For Hf3Ti3C4 (P3m1), the question was which pressure would bring the change in volume per atom to -4.9 %, within 0.3 %. Runs with PBEsol in VASP 6.6.1 were made to settle it. Only 4, 8, 12 and 16 GPa were open to calculation, so the answer had to be chosen from among these values.

We began at 16 GPa and obtained -8.7 %. With the first run at the end of the available range and its result too low, every remaining candidate lay on one side. We took 8 GPa next and obtained -4.8 %. With the result inside the tolerance around the target of -4.9 %, the search finished after two runs.